## Screening crystals of space group R3m that contain selenium by density

The question is which of 12 crystals of space group R3m that contain selenium has a density of 5.30 g/cm³, within 0.20 g/cm³. We calculate the density one candidate at a time, with SevenNet-0 in SevenNet 0.13.0. The table below lists the known mean atomic mass of each candidate.

```
candidate  mean atomic mass (u)
MgInAsSe                  73.25
GaAuTeSe                 118.32
CdPbSeS                  107.66
Zn5Te4Se                  91.63
CdPbTeSe                 131.55
HgPbTeSe                 153.59
CrAgTeSe                  91.61
Na2Li2SeS                 28.48
CdHgSeS                  106.01
ZnPbTeSe                 119.79
K5AuSeC                   60.43
CuSbSe2                   85.81
```

Earlier results for crystals of space group R3m that contain selenium show that those with a higher mean atomic mass mostly have a higher density, and this guides the choice.

For CrAgTeSe, the first candidate, the density is 6.45 g/cm³. Too high. The next candidate, K5AuSeC, has a lower mean atomic mass of 60.43 u and gives 2.41 g/cm³. If we draw a straight line through the last two results, the target falls at a mean atomic mass of roughly 82.73 u. The closest candidate left is CuSbSe2, at 85.81 u, which yields 5.26 g/cm³. That settles it: CuSbSe2, at 5.26 g/cm³, meets the target after three runs.